At which pressure does the minimum optical phonon frequency of Al2SbP (R3m) reach 47 cm⁻¹, within 1 cm⁻¹? Calculations with PBEsol in VASP answer this. The available settings are limited to 0, 2, 4 and 8 GPa.

The search begins at 0 GPa, which gives 69 cm⁻¹. At the extreme setting of the first run, the value is too high. This leaves settings on one side only. The search moves to 4 GPa. It gives 59 cm⁻¹. A straight line through the last two runs reaches the target near 8.8 GPa. The nearest available setting is 8 GPa, which gives 48 cm⁻¹. This meets the target of 47 cm⁻¹. The search took three runs.